For Sn3Se4S2 (R3), we look for the pressure that brings the minimum direct gap to 1.211 eV, allowing a tolerance of 0.008 eV. Each run is a G0W0@PBE calculation in VASP. All structures had first been relaxed with PBE+D3(BJ), and the calculations were then done on those structures. Only the following settings can be computed: 0, 0.5, 1, 1.5 and 2 GPa.

We begin at 0 GPa, which gives 1.375 eV. Too high at the first, end-of-range setting. That leaves settings on one side only. The next, 0.5 GPa, gives 1.329 eV. By a linear estimate through the last two runs, the target lies near 1.78 GPa. The run at 2 GPa, the nearest available setting, gives 1.213 eV. This is within the tolerance, so the search ends here.

For reference, here are all of these runs again, in the order in which they were made.

```
pressure (GPa)  minimum direct gap (eV)
0                                 1.375
0.5                               1.329
2                                 1.213
```